**Selecting a crystal by maximum zone-centre phonon frequency without LO shift among crystals that contain sulfur**

Target: a maximum zone-centre phonon frequency without LO shift of 459 cm⁻¹ within 7 cm⁻¹. Candidates: 12 crystals that contain sulfur. Calculations: LDA, SIESTA 5.4.2, one at a time. The table lists the mean nearest-neighbour distance of each candidate as obtained in earlier calculations.

| candidate | structure | mean nearest-neighbour distance (Å) |
|---|---|---|
| Cd2HgSeS2 | P3m1 | 2.5250 |
| TlBiS2 | R-3m | 2.8982 |
| MoS2 | P6_3/mmc | 2.3898 |
| Cu2ZnSnS4 | I-4 | 2.2823 |
| MgPbS2 | P3m1 | 2.5373 |
| ReTeS | R3m | 2.4945 |
| Zr3HfS8 | P-43m | 2.5075 |
| AlAuS2 | I-42d | 2.3121 |
| Tl4SnS4 | P-43m | 2.7229 |
| In2AgAuS4 | I-4 | 2.4721 |
| LiSbS2 | Pmmm | 2.4272 |
| HgPbS2 | P3m1 | 2.6014 |

Trend for crystals that contain sulfur from earlier results: larger mean nearest-neighbour distance, mostly lower maximum zone-centre phonon frequency without LO shift. The candidates are chosen accordingly. Starting with MgPbS2, the maximum zone-centre phonon frequency without LO shift comes out as 335 cm⁻¹. The result falls short of the target. Next: AlAuS2, whose mean nearest-neighbour distance is smaller (2.3121 Å). Result: 458 cm⁻¹. This crystal is the one sought, and the search ends.